## Target volume per atom of Ag5Au3 (Pm) and the corresponding strain along [100] under uniaxial stress

A volume per atom of 16.846 Å³, within 0.006 Å³, was sought for Ag5Au3 (Pm) by varying the strain along [100] under uniaxial stress. All runs were performed with PBEsol in VASP. Results can be obtained at -2, -1, 0, +1 and +2 %, and at no other settings.

Initially, a value of 16.806 Å³ was obtained at +1 %. The result up to this point was too low. This, together with the fact that stretching a crystal usually gives it more volume, led to +2 % being calculated next, and 16.846 Å³ was obtained. The target of 16.846 Å³ was thus met within the tolerance, and no further runs were made.